Aim: find the biaxial strain in the (001) plane at which TiSi2 (Fddd) has a volume per atom of 14.47 Å³, within 0.06 Å³. The runs use PBE in the unnamed code. The set-up allows -2.4, -1.2, 0, +1.2 and +2.4 % only, so any answer has to come from one of these.

We begin at 0 %, which gives 14.17 Å³. Current result too low. Physically, stretching a crystal usually gives it more volume. That points towards +1.2 %, which returns 14.46 Å³. That is within the tolerance of the target, so the search stops here after two runs.